The task is to find, among 12 crystals that contain germanium, one with a band gap of 0.8 eV, to within 0.2 eV. Each candidate is calculated separately with HSE03 in VASP 6.6.1. Before these calculations, the structures had been relaxed with another method, PBEsol. For all candidates the mean atomic mass is known beforehand. The table below gives it.

| candidate | structure | mean atomic mass (u) |
|---|---|---|
| GeSnO4 | P2_1/c | 42.56 |
| Ge2SnTe2Se | Cm | 99.69 |
| SiGe | zinc blende | 50.36 |
| Ca2SiGeSn2O10 | C2 | 36.14 |
| Si3Ge3N8 | P-6 | 29.59 |
| CsRbGeI6 | F-43m | 116.93 |
| TiGe | zinc blende | 60.25 |
| ZrSiGeO6 | P2 | 31.99 |
| Ge4Sn2Te3Se3 | Cm | 95.64 |
| SiGeO4 | P2_1 | 27.45 |
| SrTi2GeO6 | P4mm | 35.20 |
| Si3Ge2 | R-3m | 45.90 |

Earlier data on crystals that contain germanium show a tendency that helps here. Those with a higher mean atomic mass mostly have a smaller band gap, and the next candidate is chosen accordingly.

The search starts with SiGeO4, which gives 5.6 eV. Because this is too high, we try Ge4Sn2Te3Se3, which has a higher mean atomic mass (95.64 u), and obtain 0.4 eV. That is too low, so the next candidate has a lower mean atomic mass: TiGe, with 60.25 u. It gives 0.5 eV. Since the result lies below the target, we turn to a crystal with a lower mean atomic mass. This is SiGe, at 50.36 u, and it gives 1.0 eV. With this result the search is complete, and this is the crystal that was looked for.